# Finding a target band gap among crystals that contain yttrium

Candidates come from a set of 11 crystals that contain yttrium, and TASK calculations in VASP give the band gap of each in turn until one reaches 3.202 eV, within 0.100 eV. All calculations use structures relaxed beforehand with r2SCAN. Below, each candidate appears with its known mean atomic mass.

| candidate | structure | mean atomic mass (u) |
|---|---|---|
| Y2Sc2InN5 | C2/m | 45 |
| YScV2O8 | I-4 | 30 |
| YAs | rock salt | 82 |
| YP | rock salt | 60 |
| YN | rock salt | 51 |
| LuYV2O8 | I-4 | 41 |
| YV2GaO8 | I-4 | 32 |
| LaY2Sc3O9 | Cm | 40 |
| YWO4 | Cmmm | 56 |
| YN | P6_3/mmc | 51 |
| YScC3N6 | Cm | 23 |

The choice follows a trend in earlier results for crystals that contain yttrium: where the mean atomic mass is higher, the band gap is mostly smaller. A calculation on YN (rock salt) opens the search and returns 1.133 eV. Too low, so we turn to YScV2O8, whose mean atomic mass of 30 u is lower. It gives 3.207 eV. The search therefore ends with this crystal as the one sought.